**Exercise: matching an effective hole mass within a set of crystals that contain zinc**

Using ABINIT 10.8.3 and PBE, the effective hole mass of 11 crystals that contain zinc is calculated candidate by candidate until one reaches 0.448 mₑ within 0.010 mₑ.

From earlier calculations we already have the band gap for every candidate:

```
candidate	band gap (eV)
Zn4SeS3 (R3m)	1.4
ScZnInO4 (R3m)	1.7
ZnCd3Se4 (Cm)	0.6
MgZn2TeS2 (P3m1)	0.5
MgZn3Cd2O6 (C222)	0.5
Mg3ZnSe4 (Cm)	2.0
MgZn5Cd2Te8 (P3m1)	0.9
ZnGa2S4 (I-4)	2.2
CdZnS2 (P-4m2)	1.4
Zn6Se5S (P3m1)	1.2
ZnSiN2 (P3m1)	0.7
```

Here we rely on earlier results for crystals that contain zinc, in which a larger band gap mostly goes together with a larger effective hole mass.

1. A first calculation on ZnGa2S4 returns 0.473 mₑ.
2. To bring the result down, the search picks a crystal with a smaller band gap: Mg3ZnSe4 (2.0 eV). It gives 0.450 mₑ.

That result matches the target of 0.448 mₑ, and the search stops after two runs.